At which biaxial strain in the (001) plane does the volume per atom of Mo4Se3S5 (Pm) reach 17.028 Å³, within 0.030 Å³? This is answered with PET-OMAD-S+D3(BJ) calculations in UPET. The available settings are -2.4, -1.6, -0.8 and 0 %. Runs at other values are not possible.

The first run, at -1.6 %, gives 16.843 Å³.

So far the result is too low. From physics we know that stretching a crystal usually gives it more volume. Following that, the next run is at -0.8 %, which gives 17.047 Å³. This is within the tolerance, so the search stops here.